### Picking out a crystal of wanted maximum zone-centre phonon frequency without LO shift from crystals of space group P3m1 that contain phosphorus

Which of 8 crystals of space group P3m1 that contain phosphorus has a maximum zone-centre phonon frequency without LO shift of 427.7 cm⁻¹, within 8.0 cm⁻¹? We calculate the maximum zone-centre phonon frequency without LO shift one candidate at a time with r2SCAN in the unnamed code.

The table below lists the volume per atom for each candidate, as known from earlier calculations.

| candidate | volume per atom (Å³) |
|---|---|
| In6AsPN4 | 18.90 |
| Ga6AsPN4 | 14.35 |
| In6SbP5 | 27.23 |
| Ga2PN | 15.60 |
| Al3Ga2InP6 | 21.28 |
| AlGaSbP | 24.45 |
| AlIn2P3 | 23.93 |
| AlIn2SbP2 | 26.89 |

Guiding the search is a trend seen earlier in crystals of space group P3m1 that contain phosphorus, whose members with a larger volume per atom mostly show a lower maximum zone-centre phonon frequency without LO shift.

For AlGaSbP, the first candidate, the result is 378.9 cm⁻¹.

Too low. Moving to a smaller volume per atom, we try Al3Ga2InP6 (21.28 Å³) and get 467.9 cm⁻¹.

The linear estimate from the last two results is a volume per atom of about 22.71 Å³. AlIn2P3, with 23.93 Å³, is nearest among those left and gives 433.7 cm⁻¹.

Here the search ends, since this is the crystal that was looked for.